Calculations with GFN1-xTB in tblite 0.8.0 are used to locate the pressure at which the mean nearest-neighbour distance of B6AsN5 (Cm) equals 1.6115 Å to within 0.0008 Å. Runs are available only at 0, 4, 8 and 12 GPa.

The first run, at 4 GPa, gives 1.6065 Å. The current value is too low, and pressure usually brings the atoms closer together. This points to 0 GPa as the next setting. It gives 1.6120 Å. The search is complete after two runs, since this value is within the tolerance. The exact target of 1.6115 Å would lie near 0.36 GPa, judging by interpolation between runs.